The band gap of ZrWO5 (I4mm) is to be brought to 1.38 eV, within 0.01 eV, by choosing the pressure. The calculations use VASP with PBEsol. Calculations can be done at 0, 1.5, 3, 4.5 and 6 GPa and at no other setting.

The first value, obtained at 6 GPa, is 1.47 eV. A value that is too high at the outermost setting leaves a single direction open. The search therefore continues with 4.5 GPa and obtains 1.44 eV. A straight line through the two latest results crosses the target near 1.5 GPa. The closest available setting is 1.5 GPa, and it yields 1.38 eV. With 1.38 eV at 1.5 GPa, the target of 1.38 eV is met after three runs.